Of 13 crystals that contain selenium, which reaches a minimum direct gap of 1.8 eV (tolerance 0.1 eV)? Each candidate is calculated in turn with HSEsol in VASP. The crystal structures were relaxed beforehand with PBE+D3(BJ).

The mean atomic mass is already known for each candidate:

| candidate | structure | mean atomic mass (u) |
|---|---|---|
| InSbTeSe2 | R3m | 104.4 |
| WMoTeSe3 | Pmn2_1 | 107.4 |
| HfSeS | C2/m | 96.5 |
| HgPbTeSe | P6_3mc | 153.6 |
| Sn2SeS3 | Pm | 68.8 |
| Bi3SbSe6 | R3m | 122.3 |
| W2Mo2TeSe7 | P3m1 | 103.3 |
| SnSeS | P6_3mc | 76.6 |
| WSeS | P-6m2 | 98.3 |
| SnSeS | P2_1/m | 76.6 |
| Ga5In3Te3Se5 | P3m1 | 91.9 |
| HfSnSe4 | P-3m1 | 102.2 |
| Bi2Te2Se | R-3m | 150.4 |

For crystals that contain selenium, mean atomic mass and minimum direct gap have mostly moved in opposite directions in earlier results: a higher mean atomic mass, a smaller minimum direct gap. Candidates are picked accordingly.

The first candidate, Ga5In3Te3Se5, gives 0.5 eV. Since the value is below the target, Sn2SeS3 follows, with its lower mean atomic mass of 68.8 u. It gives 1.8 eV. This crystal meets the target within tolerance, found after two runs. End of search.